Searching films with (110) faces that contain oxygen for a target ionisation energy

Which of these 10 films with (110) faces that contain oxygen has an ionisation energy of 5.96 eV, within 0.10 eV? I calculate the ionisation energy one candidate at a time, with PBE in Quantum ESPRESSO 7.5.

Earlier calculations give the mean nearest-neighbour distance of each candidate:

| candidate | crystal structure | film | mean nearest-neighbour distance (Å) |
|---|---|---|---|
| Ba2ZnMoO6(110) | Fm-3m | 11.6 Å | 2.10 |
| CaSeO3(110) | Pnma | 10.3 Å | 1.84 |
| Cd2As2O7(110) | C2/m | 11.1 Å | 1.82 |
| MgZnO2(110) | P4/mmm | 6.4 Å | 2.13 |
| CaV2O6(110) | C2/m | 10.4 Å | 1.77 |
| SnSiO4(110) | I4_1/amd | 7.0 Å | 1.74 |
| Ga2O3(110) | C2/m | 6.0 Å | 1.86 |
| Ba2CaOsO6(110) | Fm-3m | 6.0 Å | 2.12 |
| Ca4ZnO5(110) | I4/m | 10.6 Å | 2.21 |
| Na2HgO2(110) | I4/mmm | 4.9 Å | 2.13 |

Earlier results for films with (110) faces that contain oxygen show that those with a larger mean nearest-neighbour distance mostly have a lower ionisation energy. I use this to choose candidates.

I start with CaV2O6(110). Its ionisation energy comes out at 7.28 eV.

That is above the target. Next is Ga2O3(110), with a larger mean nearest-neighbour distance of 1.86 Å. Result: 7.24 eV.

The result is above the target, so the next pick has a larger mean nearest-neighbour distance. That is Ba2ZnMoO6(110), with 2.10 Å, and it gives 5.44 eV.

I found no match. From the results so far and the rule behind the search, the crystal I want should have a mean nearest-neighbour distance between 1.86 Å and 2.10 Å, but none of the untried candidates falls in that range. The closest was Ba2ZnMoO6(110), at 5.44 eV.